## Searching films that contain tellurium for a given ionisation energy

Target: ionisation energy equal to 4.878 eV within 0.040 eV, among 12 films that contain tellurium. Method LDA, code CP2K, one candidate per run. Earlier calculations give the following band gaps for the candidates:

```
candidate          crystal structure                     film  band gap (eV)
MgTe(10-10)                NiAs type                   10.9 Å          1.102
Ge3Sn2Te5(11-20)                   –  10 Å, Sn at the surface          0.266
Ge2SnTe2Se(11-20)               P3m1                    6.3 Å          0.444
Hg2TeS(11-20)                    R3m                    8.8 Å          0.686
GeSnTeS(11-20)                   R3m                    4.2 Å          0.921
Sc2GeTe2Se2(100)                Imm2                    8.3 Å          0.387
Ge2TeS(010)                       Cm                    6.0 Å          0.651
Cd2TeSe(11-20)                  P3m1                    8.9 Å          1.525
GeSnTeSe(11-20)                  R3m                    4.2 Å          0.779
Sc2GeTe3Se(100)                 Imm2                    8.6 Å          0.315
Ge3Pb2Te5(11-20)                   –  10 Å, Pb at the surface          0.231
GaCuTe2(110)                       –   8 Å, Te at the surface          0.873
```

Previous results for films that contain tellurium say that a larger band gap mostly means a higher ionisation energy, at least within this group. The search relies on that.

The first run, for Sc2GeTe3Se(100), gives 4.816 eV. That is below target. Next is Sc2GeTe2Se2(100), with a larger band gap of 0.387 eV. Result: 4.764 eV. The result for Sc2GeTe2Se2(100) moved away from the target, against the rule of thumb, so band gap is not the only factor. Since the value is too low, a larger band gap is needed. Ge2SnTe2Se(11-20), with 0.444 eV, gives 4.867 eV. This crystal meets the target within the tolerance. Total: three runs.